At which share of Al replaced by Ga does the volume per atom of AlAs (rock salt) come to 18.59 Å³, within 0.04 Å³? We answer this with r2SCAN calculations in the unnamed plane-wave code. Runs are available at 0, 25, 50, 75 and 100 % and at no other setting.

Our first run uses 0 % and returns 18.17 Å³. Because the first run sits at an extreme setting and falls short of the target, every remaining candidate lies on one side of it. The next run uses 50 % and yields 18.58 Å³. The value is close enough to the target, so the search concludes after two runs.